Which of the crystals with the wurtzite structure has the wanted elastic constant C33?

This section looks for a crystal among 11 crystals with the wurtzite structure whose elastic constant C33 is 126.57 GPa, give or take 20.00 GPa. Candidates are calculated one by one with LDA in VASP 6.6.1.

From earlier calculations, we have the following values of mean nearest-neighbour distance for the candidates.

| candidate | mean nearest-neighbour distance (Å) |
|---|---|
| AlP | 2.3543 |
| SiGe | 2.3879 |
| GeSn | 2.6183 |
| BN | 1.5505 |
| BP | 1.9427 |
| CdSe | 2.6078 |
| GaP | 2.3338 |
| MgTe | 2.7625 |
| CdTe | 2.7805 |
| MgS | 2.4227 |
| InP | 2.5231 |

Earlier results for crystals with the wurtzite structure show that those with a larger mean nearest-neighbour distance mostly have a lower elastic constant C33, which helps guide the choice here. We begin with BN, whose elastic constant C33 comes out as 1091.92 GPa. That is too high, so we turn to a crystal with a larger mean nearest-neighbour distance: MgTe, whose mean nearest-neighbour distance is 2.7625 Å. It gives 60.24 GPa. From a linear estimate based on the last two results, the target lies at a mean nearest-neighbour distance of about 2.6846 Å. Among those left, GeSn is nearest (2.6183 Å) and gives 125.62 GPa. This crystal fits the target of 126.57 GPa, which ends the search.